At which pressure does the change in volume per atom of YAlO3 (cubic perovskite) reach -3.05 %, within 0.40 %? This section answers the question with SevenNet-0+D3(BJ) calculations in SevenNet 0.13.0. Calculations are available only at 5, 10, 15 and 20 GPa.

At 5 GPa, the starting point, the value is -2.26 %. A value that is too high at the extreme setting of the range leaves only one direction open. The search continued with 10 GPa and obtained -4.20 %. The search ends without a suitable setting. The target -3.05 % lies between the results for the neighbouring settings 5 GPa and 10 GPa, but neither falls within the tolerance. The closest is 5 GPa, with -2.26 %, and a straight line between the two results reaches the target at about 7.0 GPa.